I wanted the pressure at which Si2Ge (Imma) has a lattice parameter c of 5.43 Å, to within 0.01 Å. To find it, I ran PBEsol in GPAW 26.7.0. I have 0, 1.5, 3, 4.5 and 6 GPa to choose from when setting up runs, and nothing in between.

I began with 0 GPa and got 5.51 Å.
The result so far is too high. Since pressure usually shortens the lattice parameters, I moved to 3 GPa, which gives 5.46 Å.
Drawing a straight line through the last two results puts the target near 4.8 GPa. So next is 4.5 GPa, giving 5.43 Å.
The target of 5.43 Å is met within the tolerance, and the search stops.